## Finding the volume per atom that gives GaN (zinc blende) a set pressure

Question: at which volume per atom does the pressure of GaN (zinc blende) reach 9 GPa, within 1 GPa? Answered with r2SCAN+D3(BJ) calculations in VASP 6.6.1. The available settings are 10.757, 10.986, 11.673 and 12.131 Å³, and no runs can be made at other values.

Run 1 at 11.673 Å³ yields −5 GPa. The value so far is too low. Since a smaller volume means a higher pressure, the next setting is 10.757 Å³, which gives 12 GPa.

On a straight line through the last two runs, the target falls at about 10.92 Å³. The run at 10.986 Å³, closest to that, gives 7 GPa. Result of the search: no suitable setting. The neighbouring settings 10.757 Å³ and 10.986 Å³ give results on either side of 9 GPa, both outside the tolerance. 10.986 Å³ comes closest, with 7 GPa. On a straight line between the two results, 9 GPa is reached at about 10.89 Å³.